Which of 10 crystals of space group Cm has an effective hole mass of 0.5 mₑ, within 0.1 mₑ? The effective hole mass is calculated with PBEsol in VASP, one candidate at a time. Earlier calculations give the following band gaps for the candidates.

```
candidate       band gap (eV)
Li4Nb4SO7               1.348
Si3SnC4                 1.873
AlGa9In2N12             1.512
Zn3Cd3SeS5              1.242
ScAl2Ga2InN6            1.998
Ge2Bi2Se5               0.321
Si5GeC6                 1.238
Al2GaCd3As3Se3          0.771
Al4GaInP6               1.450
Li3TaNb2O9              2.713
```

Guide for the choice: in earlier results for crystals of space group Cm, the effective hole mass was mostly larger where the band gap was larger.

1. The calculation for Al4GaInP6, the first candidate, yields 0.3 mₑ.
2. Below the target. Next is Si3SnC4, whose band gap is larger at 1.873 eV, with a result of 0.7 mₑ.
3. From the last two results, a linear estimate puts the target near a band gap of 1.661 eV. The next candidate is therefore AlGa9In2N12, with 1.512 eV. It gives 0.5 mₑ.

This is the crystal that was looked for. Total: three runs.